Finding the share of Al replaced by Ti at which Al (fcc) reaches a target density of states near the Fermi level

Target: a density of states near the Fermi level of 1.067 states/eV per atom ± 0.060 states/eV per atom for Al (fcc). Runs with PBE in CP2K vary the share of Al replaced by Ti until the target is met. Runs are possible only at 0, 25, 50, 75 and 100 %.

We start at 100 % and get 1.694 states/eV per atom. The first run uses the setting at one end of the range and gives a value that is too high. Only settings on one side remain, so 50 % comes next. It gives 0.886 states/eV per atom. The runs at 50 % and 100 % enclose the target. Between them lies 75 %, which gives 1.176 states/eV per atom. The search ends without a match. The target of 1.067 states/eV per atom lies between the results for 50 % and 75 %, two neighbouring settings, yet both miss by more than the tolerance. 75 % comes closest and gives 1.176 states/eV per atom. Linear interpolation puts the target at about 66 %.